Runs with PBE in VASP search for the biaxial strain in the (11-20) plane that brings the volume per atom of Hg4TeSeS2 (P3m1) to 29.56 Å³, within 0.04 Å³. At -3, -2, -1 and 0 % a run is possible, and at no other setting.

Starting at 0 % yields 30.35 Å³.

So far the result is too high, and stretching a crystal usually gives it more volume. That points to -2 %, which gives 29.83 Å³.

The last two results, joined by a straight line, point to about -3.0 %. At -3 %, the closest setting, the value is 29.58 Å³.

That is within the tolerance of the target, so the search ends.